# A step-by-step search among crystals of space group C222 for a target band gap

Our task is to find a crystal. It should have a band gap of 4.525 eV, within 0.200 eV. The candidates are 12 crystals of space group C222, and we calculate them one by one with PBEsol in GPAW. All structures had been relaxed in advance. That relaxation used r2SCAN, a different method. Before starting, look at the mean atomic mass. The table gives it for all candidates.

```json
[
  {"candidate": "Si2GeO6", "mean atomic mass (u)": 25},
  {"candidate": "Hg3Te2Se", "mean atomic mass (u)": 156},
  {"candidate": "ZnCd3HgTe4Se", "mean atomic mass (u)": 119},
  {"candidate": "YNb2V4Sn6", "mean atomic mass (u)": 92},
  {"candidate": "ZrHfTi2Si4Ge4", "mean atomic mass (u)": 64},
  {"candidate": "Zn3Te2Se", "mean atomic mass (u)": 88},
  {"candidate": "ZnBe2Cl6", "mean atomic mass (u)": 33},
  {"candidate": "CoAuSn8", "mean atomic mass (u)": 121},
  {"candidate": "ZnBe2Br6", "mean atomic mass (u)": 63},
  {"candidate": "AgAuSn8", "mean atomic mass (u)": 125},
  {"candidate": "Ge2SnO6", "mean atomic mass (u)": 40},
  {"candidate": "ZnCd3PbTe4Se", "mean atomic mass (u)": 120}
]
```

Earlier work on crystals of space group C222 gives us a hint. If the mean atomic mass is higher, the band gap is mostly smaller. We follow this hint when choosing.

Let us begin with Ge2SnO6. Its band gap is 2.579 eV.

The value lies below the target. The next candidate should have a lower mean atomic mass. Si2GeO6 has 25 u, and it gives 4.772 eV.

A linear estimate from the last two results places the target near a mean atomic mass of 27 u. The closest remaining candidate is ZnBe2Cl6, at 33 u, giving 4.650 eV.

So this crystal matches the target of 4.525 eV. We can stop the search now.